Matching a target volume per atom within a set of crystals of space group P-62m that contain molybdenum

We search 14 crystals of space group P-62m that contain molybdenum for a crystal with a volume per atom of 14.55 Å³, accepting deviations up to 0.20 Å³. Each candidate is calculated separately with PBEsol in the unnamed code. Already available for every candidate is the mean atomic mass, listed in the following table.

```
candidate	mean atomic mass (u)
Mo6As5P	81.77
Ta2MoN3	83.31
Hf2NbMo3N6	68.48
RuMoSi	75.03
HfNb2Mo3N6	61.35
HfMoSi	100.84
FeMoGe	74.81
TaMo2N3	69.15
Mo6Si2Ge	78.28
NbMoSi	72.31
Pt5Mo	178.56
TaMoSi	101.66
Pd5Mo	104.68
Rh5Mo	101.75
```

The choice of candidate follows a trend seen in earlier results for crystals of space group P-62m that contain molybdenum: where the mean atomic mass is higher, the volume per atom is mostly larger as well.

We begin with HfNb2Mo3N6, and the calculation gives 10.41 Å³. The result is below the target, so we continue with Pd5Mo, a candidate with a higher mean atomic mass (104.68 u), and obtain 14.53 Å³. The search thus ends with Pd5Mo, whose value of 14.53 Å³ meets the target within the tolerance. It took two runs.